### Search over thickness of a film with (001) faces for a target band gap in CsCl (rock salt)

The aim is to find the thickness of a film with (001) faces for which CsCl (rock salt) has a band gap of 4.702 eV, with a tolerance of 0.010 eV. Each run is a calculation with PBE+D3(BJ) in PySCF. The atomic positions and cell shapes were taken from a prior relaxation with PBEsol. Keep in mind that runs exist for 3.4, 6.9, 10.3 and 13.8 Å only.

The first run, at 6.9 Å, gives 4.635 eV. The result is below the target. A single run does not tell us the direction, so a second one follows at 3.4 Å, giving 4.405 eV. The value moved in the wrong direction. A run on the other side, at 10.3 Å, gives 4.657 eV. Right direction, not far enough. The next run is at 13.8 Å, which gives 4.703 eV. The result lies within the tolerance, and no further runs are needed.